The aim is to find the strain along [010] under uniaxial stress at which NaLaTi2O6 (P4/mmm) has a density of 5.109 g/cm³, to within 0.006 g/cm³. Runs are made with PBEsol in GPAW. Only the following settings can be run: -2.4, -1.2, 0, +1.2 and +2.4 %.

Starting at 0 %, the value comes out as 5.064 g/cm³. So far the result is too low. From physics we know that stretching a crystal usually lowers its density. Following that, the next run is at −2.4 %, which gives 5.119 g/cm³. Since the results at −2.4 % and 0 % bracket the target, we try −1.2 %, which lies in between, and get 5.091 g/cm³. Since −2.4 % and −1.2 % are adjacent settings and the target 5.109 g/cm³ lies between their results, the search cannot go further. Neither result is within the tolerance. The closer is −2.4 %, giving 5.119 g/cm³. A linear estimate between the two places the target at roughly −2.0 %.